At which volume per atom does the pressure of As (diamond) come to 6.7 GPa, within 0.6 GPa? revPBE calculations in VASP were used to find out. The calculations could be set up at 25.774, 28.117, 29.289, 30.46, 31.632 and 32.803 Å³ and at no other settings.

At 30.46 Å³, the initial run yielded -1.7 GPa. The last result was too low. The next setting, 29.289 Å³, was chosen on the side indicated by the fact that a smaller volume means a higher pressure. It gave -0.1 GPa. A straight line through the last two runs reached the target at about 24.3 Å³. The nearest available setting was 25.774 Å³, which gave 7.0 GPa. This satisfied the target value, 6.7 GPa, within the tolerance. The search was stopped after three runs.

A complete log of the runs, in order of execution, follows.

| volume per atom (Å³) | pressure (GPa) |
|---|---|
| 30.46 | -1.7 |
| 29.289 | -0.1 |
| 25.774 | 7.0 |